For 10 crystals of four elements, rigid-ion Morse calculations in LAMMPS determine the density one crystal at a time until one matches 6.07 g/cm³ within 0.10 g/cm³.

Below, we list the mean atomic mass that is already known for each candidate.

| candidate | structure | mean atomic mass (u) |
|---|---|---|
| ZrTiSn2O8 | I-4 | 42.0 |
| Zr2SiGeO8 | P2/m | 34.3 |
| Ba4SrSn5O15 | P4/mmm | 58.8 |
| Mg2TiSiO6 | Cm | 22.1 |
| TiSi2SnO8 | Pmmn | 29.2 |
| SiGeSn6O16 | Pmmm | 44.5 |
| Ba4CaSn5O15 | P4/mmm | 56.9 |
| BaCaSn2O6 | Amm2 | 51.1 |
| Mg2Si2GeO8 | C2/m | 23.5 |
| Mg2ZnSiO5 | Cmme | 24.7 |

Among crystals of four elements, a higher mean atomic mass mostly goes with a higher density, according to earlier results. The search uses this to pick candidates. Mg2ZnSiO5 comes first and gives a density of 3.87 g/cm³. Since the value is too low, we move to a higher mean atomic mass and calculate SiGeSn6O16 (44.5 u), which yields 6.61 g/cm³. A linear estimate through the last two results gives a mean atomic mass of about 40.6 u for the target. ZrTiSn2O8, at 42.0 u, comes closest among those left and yields 6.23 g/cm³. To bring the value down, the next candidate is Zr2SiGeO8, with a lower mean atomic mass of 34.3 u. It gives 5.27 g/cm³. After four runs, the search stops with no crystal found. The results and the search rule place the mean atomic mass of the wanted crystal between 34.3 u and 42.0 u. No untried candidate lies in this interval. The nearest value comes from ZrTiSn2O8, with 6.23 g/cm³.